Screening films with (10-10) faces by surface energy

This part looks for a crystal among 11 films with (10-10) faces whose surface energy is 2.85 J/m², with a tolerance of 0.10 J/m². Candidates are calculated one after the other with PET-MAD-S 1.6, using UPET. From previous calculations, the mean nearest-neighbour distance is known for all of the candidates. These values are collected in the table.

| candidate | crystal structure | film | mean nearest-neighbour distance (Å) |
|---|---|---|---|
| HfMoP(10-10) | P-62m | 5.9 Å | 2.543 |
| V2WC3(10-10) | P-62c | 4.3 Å | 1.995 |
| Li2Ga4PtRh(10-10) | R-3m | 5.0 Å | 2.540 |
| Mg2Pb(10-10) | CdI2 type | 14.7 Å | 3.067 |
| LiMg2(10-10) | R32 | 7.9 Å | 3.039 |
| CuPt(10-10) | R-3m | 4.7 Å | 2.510 |
| Ti2CN(10-10) | R-3m | 5.2 Å | 1.944 |
| NbC(10-10) | NiAs type | 16.2 Å | 2.222 |
| Ti2AlC(10-10) | P6_3/mmc | 10.6 Å | 2.245 |
| TaNb2C3(10-10) | P-3m1 | 5.5 Å | 2.050 |
| ScAgGe(10-10) | P-62m | 15.7 Å | 2.691 |

For films with (10-10) faces, previous calculations suggest that a larger mean nearest-neighbour distance usually goes together with a smaller value of the surface energy. The search made use of this trend.

The first calculation is for ScAgGe(10-10) and gives 1.52 J/m².

The value is too low. The next choice is therefore Ti2AlC(10-10), which has a smaller mean nearest-neighbour distance of 2.245 Å, and its result is 2.81 J/m².

This is within the tolerance of the target, so this crystal is the one that was looked for.